## Finding a crystal with the required band gap among crystals of space group P2_1/m

Task: among 10 crystals of space group P2_1/m, identify one whose band gap is 0.88 eV to within 0.10 eV. The band gap is obtained with PBE+rVV10L calculations in VASP 6.6.1, one crystal at a time. Structural relaxation had been carried out beforehand with PBE+D3(BJ). Each candidate's mean atomic mass is already available and is listed here.

| candidate | mean atomic mass (u) |
|---|---|
| CdSnO2 | 66 |
| MoTe2 | 117 |
| PtSeS | 102 |
| Ta2O5 | 63 |
| ZnSnO2 | 54 |
| MgSnO2 | 44 |
| Nb2O5 | 38 |
| W2SeS3 | 90 |
| SnSeS | 77 |
| V2O5 | 26 |

In earlier results for crystals of space group P2_1/m, the mean atomic mass and band gap mostly move in opposite directions, a higher mean atomic mass going with a smaller band gap. This shapes the choice.

1. The first candidate is Nb2O5. Its band gap comes out at 2.71 eV.
2. Too high. We therefore take W2SeS3, whose mean atomic mass is higher (90 u), and obtain 0.81 eV.

Result: W2SeS3 gives 0.81 eV, which meets the target. Two runs were needed in all.